For Mg2SiGeN4 (I-4), the pressure is sought at which the lattice parameter c comes to 8.109 Å within 0.010 Å. The runs use PBEsol in VASP. Calculations are available only at the following settings: 0, 2.5, 5 and 10 GPa.

The search begins at 0 GPa, with a result of 8.250 Å. The result is too high, and because pressure usually shortens the lattice parameters, the next setting is 2.5 GPa. It yields 8.184 Å. A linear estimate from the last two runs points to about 5.3 GPa. The closest setting available is 5 GPa, which gives 8.115 Å. With this value inside the tolerance, the search is complete after three runs.